The distance to the site's neighbours of TiSe (Pnma) should reach 2.6923 Å, within 0.0100 Å. The share of Ti replaced by Sn needed for this is found from PET-OMAD-S calculations in UPET. Calculations are available only at the following settings: 0, 6.25, 12.5 and 25 %.

Starting at 12.5 %, the value comes out as 2.8515 Å. The value is too high. With only one run the direction is unknown, so a second run follows at 25 %, giving 2.9759 Å. Since the last step went in the wrong direction, the search turns to 0 %, which gives 2.6894 Å. The target of 2.6923 Å is thus met within the tolerance, and the search stops here.

All runs, in the order performed, are collected in the table below.

```
share replaced (%)	mean distance to neighbours (Å)
12.5	2.8515
25	2.9759
0	2.6894
```